Finding the biaxial strain in the (0001) plane at which FeGe (P6/mmm) reaches a set mean nearest-neighbour distance

At which biaxial strain in the (0001) plane does the mean nearest-neighbour distance of FeGe (P6/mmm) reach 2.4868 Å, within 0.0006 Å? I answer this with PBE calculations in GPAW. Only the following settings can be used for a run: -0.5, 0, +0.5 and +1 %.

I start at +1 %, which gives 2.4883 Å. The value so far is too high. Since stretching a crystal usually moves its atoms apart, I moved to 0 %, which gave 2.4846 Å. The straight line through the last two results crosses the target at about +0.59 %. At the nearest setting, +0.5 %, I get 2.4866 Å. This result is close enough to the target of 2.4868 Å, and I end the search after three runs.